## Finding a suitable minimum direct gap among crystals of space group R-3c

Which of 15 crystals of space group R-3c has a minimum direct gap of 5.017 eV, to within 0.200 eV? We calculate the minimum direct gap for one candidate at a time, using mBJ in VASP. Note for beginners: the structures were not relaxed with the same method. That step was done beforehand with PBEsol.

Before we start, here is the mean atomic mass of each candidate, which is known in advance.

| candidate | mean atomic mass (u) |
|---|---|
| LiPO3 | 17.2 |
| AlGaO3 | 28.9 |
| Al2O3 | 20.4 |
| AlBiO3 | 56.8 |
| LaAlO3 | 42.8 |
| In2O3 | 55.5 |
| LiTaO3 | 47.2 |
| TiHgO3 | 59.3 |
| Lu2O3 | 79.6 |
| AlInS3 | 47.6 |
| Ga2O3 | 37.5 |
| LaGaO3 | 51.3 |
| LiBiO3 | 52.8 |
| LiNO3 | 13.8 |
| IrF3 | 62.3 |

A helpful pattern from earlier results on crystals of space group R-3c is that a higher mean atomic mass usually comes with a smaller minimum direct gap. We follow it when choosing.

First, LiNO3: the calculation gives 5.256 eV. That is too high, so we pick a crystal with a higher mean atomic mass: LiPO3, whose mean atomic mass is 17.2 u. It gives 6.784 eV. For LiPO3, the result moved away from the target, not towards it. The mean atomic mass clearly does not tell the whole story, so the search goes on. Since the value is too high, we look for a higher mean atomic mass. AlGaO3 has 28.9 u, and its result is 5.052 eV. That falls within the tolerance, so the search among the crystals is complete.